Our target is a volume per atom of 15.403 Å³ for Pt2Si (I4/mmm), within 0.010 Å³, and the setting to vary is the strain along [110] under uniaxial stress. Each run is an r2SCAN calculation in the unnamed plane-wave code. The choice is limited, as the calculations can be carried out only at -2, -1, 0, +1 and +2 %.

The first run, at 0 %, gives 15.449 Å³. At this point the value is too high. It is well established that stretching a crystal usually gives it more volume, so -2 % is the sensible next step. It gives 15.309 Å³. Drawing a straight line through the two most recent results puts the target near -0.7 %. We run at -1 %, the closest setting on offer, and get 15.378 Å³. The search ends without a match. The target of 15.403 Å³ lies between the results for -1 % and 0 %, which are neighbouring settings, but neither comes within the tolerance. The closer of the two is -1 %, at 15.378 Å³, and a straight line between the two results would reach the target at about -0.6 %.